The task is to find the biaxial strain in the (0001) plane giving Li16Ta2N8O (R-3) a strain normal to the plane of 1.5 %, to within 0.1 %. Runs are done with PBE in VASP. The available settings are limited to -1.5, -0.75, +0.75 and +1.5 %.

The first run, at +1.5 %, gives -1.2 %. The value so far is too low. Since a crystal that is stretched in a plane usually gets thinner across it, the next run used +0.75 %, which gave -0.6 %. The last two runs, joined by a straight line, point to about -1.88 %. The nearest setting available is -1.5 %, which gives 1.4 %. The result meets the target of 1.5 % within tolerance, and the search is complete.